The question addressed here is at which biaxial strain in the (001) plane the volume per atom of Ba2HfPbO6 (P4/mmm) reaches 16.250 Å³, within 0.030 Å³, and calculations with the unnamed plane-wave code at the PBE level are used to answer it. It should be kept in mind that the available settings are limited to 0, +1, +2 and +3 %.

The first run, at 0 %, gives 15.551 Å³. The result so far was too low, and since stretching a crystal usually gives it more volume, the next run used +2 %, which gave 16.010 Å³.

Drawing a straight line through the last two points suggests roughly +3.0 %, so the run is made at the nearest setting, +3 %, which yields 16.247 Å³. This value is within the tolerance of the target, so no further runs were needed, and the search was complete after three runs.